## Memo: pressure needed to reach a target longitudinal speed of sound for NaBr (rock salt)

Question: at which pressure does the longitudinal speed of sound of NaBr (rock salt) reach 4.4 km/s, within 0.1 km/s? Calculations with PBEsol in VASP are used to answer it. Only the following settings can be checked: 0, 2, 4 and 6 GPa.

A first calculation at 2 GPa returns 3.8 km/s.

The result falls short of the target, and a single run cannot tell which way to move. At 0 GPa, the second run gives 3.4 km/s.

The value moved away from the target. At 4 GPa, on the other side, it is 4.1 km/s.

The next setting comes from a straight line through the last two runs, which hits the target at roughly 5.7 GPa. Nearest available is 6 GPa, with 4.3 km/s.

Result within tolerance: 6 GPa, giving 4.3 km/s. Runs made: four runs.